### Matching a wanted elastic constant C33 among crystals of space group R3m

Among 10 crystals of space group R3m, we look for one with an elastic constant C33 of 117.88 GPa, within 2.00 GPa. The elastic constant C33 is calculated with Stillinger-Weber in LAMMPS for one candidate after another. Earlier calculations have already provided the volume per atom for all candidates. They are collected in the following table.

| candidate | volume per atom (Å³) |
|---|---|
| CdZnS2 | 22.155 |
| Zn5Hg2TeS6 | 22.599 |
| Cd5TeSeS3 | 27.036 |
| Zn6HgTe7 | 29.087 |
| Cd4HgTe4Se | 32.596 |
| Cd3Hg2Te3Se2 | 31.372 |
| Zn2Cd5Se6S | 25.748 |
| Cd3Hg2SeS4 | 25.520 |
| Hg5TeSeS3 | 27.168 |
| Zn5TeSeS3 | 22.431 |

To choose the next candidate, we use a trend seen in earlier results for crystals of space group R3m: where the volume per atom is larger, the elastic constant C33 is mostly lower.

1. Starting with Zn2Cd5Se6S, we obtain 99.77 GPa.
2. This is too low, so we turn to a crystal with a smaller volume per atom: Zn5TeSeS3, whose volume per atom is 22.431 Å³. It gives 133.99 GPa.
3. The result is above the target. We therefore try Cd3Hg2SeS4, with a larger volume per atom of 25.520 Å³, and obtain 111.69 GPa.
4. Too low, then, and so the next candidate should have a smaller volume per atom. We take Zn5Hg2TeS6 (22.599 Å³) and find 129.25 GPa.

After four runs, the search ends without a match. Taken together, the results so far and the rule that guided the search place the wanted crystal at a volume per atom between 22.599 Å³ and 25.520 Å³, yet none of the untried candidates falls in that range. The closest result was that of Cd3Hg2SeS4, at 111.69 GPa.